The question here is which biaxial strain in the (001) plane brings the density of HfN (rock salt) to 13.274 g/cm³, with a tolerance of 0.020 g/cm³. The runs were done with PBE in the unnamed plane-wave code. The set of possible settings is limited to 0, +0.75, +1.5 and +2.25 %.

The first run, at 0 %, gives 13.593 g/cm³.
Because stretching a crystal usually lowers its density, a value that is too high calls for +1.5 % next. This run gives 13.267 g/cm³.
This meets the target of 13.274 g/cm³ within the tolerance, so no further runs are needed. In total the search took two runs.
Between the runs, exactly 13.274 g/cm³ is reached at about +1.468 %, by interpolation.